A crystal with a chosen band gap among crystals of space group Imm2 that contain germanium

This entry follows a search among 12 crystals of space group Imm2 that contain germanium for a band gap of 0.7 eV, to within 0.1 eV. Each candidate was calculated in turn with PBE in CP2K 2026.2.

For each candidate the mean atomic mass is already known. It is listed here.

\begin{tabular}{lr}
\hline
candidate & mean atomic mass (u) \\
\hline
SiGeC14 & 16.80 \\
Ge2N2O & 37.85 \\
Ta2GeTe & 140.53 \\
Si2Ge7Sn & 68.33 \\
Sc2GeTe2S2 & 68.84 \\
Si7Ge3 & 41.45 \\
Si2Ge & 42.93 \\
Si2Ge2PbC & 70.11 \\
Si3Ge3N8 & 29.59 \\
Si3Ge2Sn & 58.04 \\
Si2Ge3Pb & 80.21 \\
CoNi2SiGe5 & 63.06 \\
\hline
\end{tabular}

Earlier data on crystals of space group Imm2 that contain germanium point the way here. Those with a higher mean atomic mass mostly show a smaller band gap. First in line is Sc2GeTe2S2. Its band gap is 0.3 eV. The result lies below the target. We therefore moved to a lower mean atomic mass and tried CoNi2SiGe5 (63.06 u), which gives 0.0 eV. Contrary to the rule of thumb, CoNi2SiGe5 took the value further from the target. The mean atomic mass is evidently not the only factor, so the search carries on. Since the value is too low, the next candidate should have a lower mean atomic mass. That is Ge2N2O, at 37.85 u, and it yields 2.4 eV. A linear estimate from the last two results points to a mean atomic mass near 55.71 u. The closest remaining candidate is Si3Ge2Sn, at 58.04 u, which yields 0.2 eV. A straight line through the last two results puts the target at a mean atomic mass of about 53.45 u. Of the crystals left, Si2Ge comes nearest (42.93 u), and it gives 0.7 eV. This crystal is the one we were looking for, so the search stops here.